Screening crystals of four elements by volume per atom

Which of 12 crystals of four elements has a volume per atom of 11.9 Å³, within 0.8 Å³? We calculate the volume per atom for one candidate at a time, using r2SCAN+rVV10 in VASP 6.6.1.

The following table lists the mean atomic mass of the candidates, which is already known.

| candidate | mean atomic mass (u) |
|---|---|
| ZrHf2NiSi4 (Pm) | 77 |
| BaCaTi2O6 (Amm2) | 37 |
| ZrTa2NbN4 (P2/m) | 75 |
| FeCoPCl (Pmm2) | 45 |
| Cs2CaH2Cl2 (P4/mmm) | 54 |
| GeSnTeSe (P-6m2) | 99 |
| GeBiSb3Se7 (P3m1) | 100 |
| Bi2BrClO2 (P4mm) | 94 |
| Li2SbPO6 (R-3) | 26 |
| In4GeTe6S (P-3m1) | 111 |
| TaSn2Se4S2 (P3m1) | 89 |
| Pb4TeSe2S (Pm) | 143 |

The choice was guided by earlier results for crystals of four elements. In that group, those with a higher mean atomic mass mostly have a larger volume per atom. The first candidate is Pb4TeSe2S. Its volume per atom comes out as 30.2 Å³. The value is too high, so the next crystal needs a lower mean atomic mass. We try ZrHf2NiSi4 (77 u) and get 16.4 Å³. A straight line through the last two results puts the target at a mean atomic mass of about 55 u. Of the crystals left, Cs2CaH2Cl2 comes closest, at 54 u. It gives 30.8 Å³. Cs2CaH2Cl2 did not behave as expected. Its result is further from the target. This shows that mean atomic mass is not the only factor. We keep searching. Since the result is too high, we look for a lower mean atomic mass. BaCaTi2O6 has 37 u. Its result is 12.2 Å³. This result is within the tolerance, so the search is over. This is the crystal we wanted.